Which of these 11 crystals that contain nitrogen reaches a density of 5.97 g/cm³? A miss of up to 0.20 g/cm³ is allowed. We compute the density of one candidate after another, using PBEsol in Quantum ESPRESSO 7.5.

We start from the mean atomic mass, which is known for all candidates:

| candidate | structure | mean atomic mass (u) |
|---|---|---|
| RuMoN2 | P4/mmm | 56 |
| Al4Ga2As5N | P3m1 | 53 |
| HfZnN2 | P3m1 | 68 |
| FeCN2 | P-6m2 | 24 |
| AlInAsN | P3m1 | 58 |
| HfSi5N8 | F-43m | 31 |
| Ge3N4 | P31c | 39 |
| Ga2InAsN2 | P3m1 | 60 |
| HfTaNb2N4 | P-6m2 | 75 |
| SnH5CBr3N2 | Amm2 | 34 |
| ZrHfAlN3 | P3m1 | 56 |

In crystals that contain nitrogen, mean atomic mass and density mostly move together. Those with a higher mean atomic mass tend to have a higher density. We choose with this in mind.

HfSi5N8 comes first. Its density is 5.58 g/cm³.

This is below the target. Next comes SnH5CBr3N2, whose mean atomic mass is higher: 34 u. It gives 3.21 g/cm³.

The result for SnH5CBr3N2 moved away from the target, against the rule of thumb. So the mean atomic mass is not all that counts. We carry on. A higher mean atomic mass should bring the value up. So we try Al4Ga2As5N, at 53 u. The result is 4.28 g/cm³.

The result is below the target. We move to Ga2InAsN2, with a higher mean atomic mass of 60 u. Its result is 6.10 g/cm³.

That matches 5.97 g/cm³. The search ends after four runs.